**Band gap of BaSnO3 (cubic perovskite) as a function of biaxial strain in the (111) plane**

Calculations with VASP 6.6.1 at the MGGAC level are used to find the biaxial strain in the (111) plane at which BaSnO3 (cubic perovskite) has a band gap of 2.768 eV ± 0.020 eV. Before the property calculations, each structure was relaxed with HSE06. Runs exist for -3, -2, -1 and 0 % only. Other settings are not covered.

At 0 %, the first calculation yields 2.313 eV. The search started at an end of the setting range. That run gave a value below the target, so the remaining candidates all lie on one side of it. −1 % is next and gives 2.484 eV.

Fitting a straight line to the last two results puts the target near −2.7 %. The run at −3 %, the closest available setting, gives 2.768 eV. This value meets the target within the tolerance, and the search is finished after three runs.